Finding the biaxial strain in the (0001) plane that gives Al2GaIn9Te3Se9 (P31m) a prescribed mean nearest-neighbour distance

Calculations with MACE-MPA-0+D3(BJ) in MACE 0.3.16 are used to determine the biaxial strain in the (0001) plane at which the mean nearest-neighbour distance of Al2GaIn9Te3Se9 (P31m) equals 2.6477 Å, within 0.0010 Å. Only a limited set of settings is available for the calculations, namely -1, 0, +1 and +2 %.

A first run is made at 0 %, and a value of 2.6565 Å is obtained. The next setting is fixed by the observation that stretching a crystal usually moves its atoms apart. As the present value is too high, the run is made at -1 %. It gives 2.6481 Å. This is within the tolerance, and the search is ended.